The aim is a lattice parameter c of 3.782 Å for YB2 (P6/mmm), within 0.004 Å. The pressure required is searched for with PBE in CP2K. No settings other than 0, 3, 6 and 12 GPa were considered in the runs.

The search is started at 0 GPa, which gives 3.860 Å. So far the value is too high. 3 GPa is tried next, since pressure usually shortens the lattice parameters. It gives 3.838 Å. A linear estimate from the last two runs places the target at about 10.6 GPa, so the nearest available setting, 12 GPa, is used. It gives 3.780 Å. This result lies within the tolerance, so no further runs are made.